Setting the volume per atom of HfSnO4 (Pmma) by biaxial strain in the (100) plane

For HfSnO4 (Pmma), we look for the biaxial strain in the (100) plane that brings the volume per atom to 19.45 Å³, to within 0.06 Å³, using PBEsol calculations in SIESTA. The available settings are limited to -4.5, -3, -1.5 and 0 %.

Run one is at 0 % and comes out at 20.66 Å³.
The current value is too high. It is known that stretching a crystal usually gives it more volume, so −3 % is the sensible next setting. It gives 19.86 Å³.
A linear estimate from the last two runs points to about −4.5 %. The closest setting we can use is −4.5 %, and it gives 19.45 Å³.
This is close enough to 19.45 Å³, and the search ends.